Using PBE+D3(BJ) in VASP 6.6.1, I search for the strain along [0001] under uniaxial stress that gives W2MoSe2S4 (P3m1) a band gap of 0.717 eV, with a tolerance of 0.010 eV. Calculations can be run at -2, -1, 0, +1 and +2 %, but not at values in between or beyond these.

The run at -2 % comes first and gives 0.596 eV. Because the first run, at the end of the range, gave a value that was too low, I could only move in one direction. I chose 0 % and obtained 0.719 eV. That is within the tolerance, so the search stops here. Exactly 0.717 eV would lie at about -0.03 %, interpolated between the runs.